Finding the share of W replaced by Mo that gives WO3 (ReO3 type) its wanted lattice parameter a

At which share of W replaced by Mo does the lattice parameter a of WO3 (ReO3 type) reach 3.792 Å, within 0.001 Å? Calculations with PBEsol in the unnamed code answer this. The available runs use 0, 33.3, 66.7 and 100 %, and nothing lies in between.

At 100 %, the first calculation yields 3.788 Å. The search starts at the end of the available range, but the value there is too low. As a result, every remaining candidate lies on one side, and 33.3 % comes next. It yields 3.796 Å.

Drawing a straight line through the last two results, we expect the target at about 67 %. The closest setting we can use is 66.7 %, which yields 3.792 Å. This lies within the tolerance, so the search stops after three runs.